Here is the question. At which biaxial strain in the (10-10) plane does the volume per atom of ZrHf3N4 (R-3m) reach 12.18 Å³, within 0.03 Å³? We answer it with PBE calculations in VASP. Nothing between the listed points is computed. The available settings are 0, +1, +2 and +3 %.

At +2 %, the first run gives 12.08 Å³. Right now we are too low. From physics, stretching a crystal usually gives it more volume. So the next run should use +3 %. That run gives 12.24 Å³. The target 12.18 Å³ lies between the results for +2 % and +3 %. These two are neighbours among the settings. Neither result is within the tolerance. The closest is +3 %, with 12.24 Å³. A straight line between the two results reaches the target at about +2.6 %.